**Which pressure gives Ni8SiGe3 (P-6m2) the right lattice parameter c**

So, for Ni8SiGe3 (P-6m2): which pressure brings its lattice parameter c to 9.90 Å, to within 0.01 Å? We'll work it out with PET-OMat-S, using UPET. We can only run it at 0, 4, 8 and 12 GPa, so those are the settings to pick from.

The first run, at 4 GPa, gives 10.07 Å. The value so far is too high, and we know that pressure usually shortens the lattice parameters. That points us to 8 GPa, which gives 9.98 Å. A straight line through the last two runs hits the target at about 11.6 GPa. The nearest setting we can use is 12 GPa, which gives 9.90 Å. That's within the tolerance of the target, so we can stop here.